Here the question is which of 10 crystals of four elements reaches a minimum direct gap of 2.1 eV within 0.1 eV, answered by calculating one candidate at a time with HSEsol in VASP. Prior to computing the properties, each structure was relaxed with PBE.

Below, the candidates are listed together with their mean atomic mass, which is known beforehand.

```
candidate	mean atomic mass (u)
SrAl2SnO6 (R32)	35.63
Sr2HfTiO6 (P4/mmm)	49.76
KBa4Sb3O (I4/mcm)	107.74
Ba2SrTi3O9 (P3m1)	43.32
K2CdSiSe4 (I-4)	66.82
SnPb2SeS2 (P3m1)	112.70
ZrTiPb2O6 (P4mm)	64.95
BaYbPBr (R3m)	105.31
BaSn3Pb2O9 (P4/mmm)	70.12
Li4SiGeS6 (Cm)	26.74
```

In earlier results for crystals of four elements, a higher mean atomic mass usually came with a smaller minimum direct gap. Candidates were selected with this in mind.

The first candidate is K2CdSiSe4, with a calculated minimum direct gap of 2.8 eV. As the value is above the target, BaSn3Pb2O9 is chosen next for its higher mean atomic mass of 70.12 u, and it gives 2.7 eV. The value lies above the target. The search therefore moves to BaYbPBr, whose mean atomic mass of 105.31 u is higher, and obtains 2.1 eV. Hence this crystal is the one being looked for, and no further candidates need to be examined.